At which biaxial strain in the (001) plane does the density of CaMoO4 (I4_1/a) reach 4.588 g/cm³, within 0.010 g/cm³? We answer this with calculations using LDA in SIESTA. Runs are available at -2, -1, 0, +1 and +2 % and at no other settings.

The first run, at 0 %, gives 4.534 g/cm³. A value that is too low can be corrected with some basic physics: stretching a crystal usually lowers its density. So we move to -1 %. This gives 4.588 g/cm³. This is within the tolerance of the target, so the search ends here after two runs.